### Control of the minimum direct gap of Si (diamond) by thickness of a hydrogen-capped film with (001) faces

The target is a minimum direct gap of 1.83 eV ± 0.07 eV for Si (diamond). The required thickness of a hydrogen-capped film with (001) faces is found from HSE06@PBE runs in GPAW. The calculations use structures previously relaxed with PBEsol. Calculations are available only at 5.4, 10.9, 16.3 and 21.8 Å.

Starting at 5.4 Å gives 2.74 eV. An end setting was tried first, and its result exceeded the target. Settings on one side are left, so 16.3 Å is run next, yielding 1.52 eV. The target lies between the results at 5.4 Å and 16.3 Å, so 10.9 Å is tried next. It gives 1.82 eV. This is within tolerance, and the search ends.